## Screening films that contain niobium for a chosen value of electron affinity

Among 15 films that contain niobium, we look for one whose electron affinity is 4.355 eV, allowing 0.100 eV. Each candidate's electron affinity is calculated in turn using PBE in CP2K 2026.2. The following table gives the band gap of every candidate, as found in earlier calculations.

| candidate | crystal structure | film | band gap (eV) |
|---|---|---|---|
| LaNbO4(001) | I4_1/a | 5.9 Å | 4.20 |
| NbVO5(100) | Pmn2_1 | 7.4 Å | 2.01 |
| Y2ScNbO7(010) | Cm | 9.6 Å | 3.72 |
| LiNbS3(11-20) | R3c | 9.5 Å | 1.16 |
| NbSi2BiO8(100) | I-4m2 | 6.9 Å | 2.16 |
| Ta2Nb3N5(100) | C2 | 5.2 Å | 0.15 |
| LaNbSi2O8(100) | I-4m2 | 7.0 Å | 2.40 |
| NbAlO4(001) | C2/m | 18.7 Å | 3.19 |
| NbMnO4(100) | I-4m2 | 3.9 Å | 1.14 |
| NbNO(110) | I4_1md | 7.0 Å | 1.83 |
| Li2TaNbO6(010) | Amm2 | 6.6 Å | 3.90 |
| NbInO4(001) | P2/c | 7.8 Å | 2.42 |
| Ba2YNbO6(110) | Fm-3m | 12.0 Å | 2.52 |
| Nb2Se3(010) | P2_1/m | 5.2 Å | 0.30 |
| TaNbO5(100) | Pmn2_1 | 5.8 Å | 2.34 |

Among films that contain niobium, a larger band gap has mostly gone together with a smaller electron affinity in earlier results. This trend, which we apply only within films that contain niobium, guides our choice.

We start with Li2TaNbO6(010) and obtain an electron affinity of 4.036 eV.

The result is too low, so we pick Y2ScNbO7(010), which has a smaller band gap of 3.72 eV. Its calculation gives 1.850 eV.

Contrary to the rule of thumb, Y2ScNbO7(010) takes us further from the target. The band gap evidently does not decide everything, and we go on from here. Since the result is below the target, we turn to a crystal with a smaller band gap, namely LiNbS3(11-20) (1.16 eV). It gives 5.282 eV.

The linear estimate from the last two results is a band gap of roughly 1.85 eV. Among those left, NbNO(110), at 1.83 eV, is nearest, and its calculation gives 4.455 eV.

We have therefore found the crystal in question and can stop here.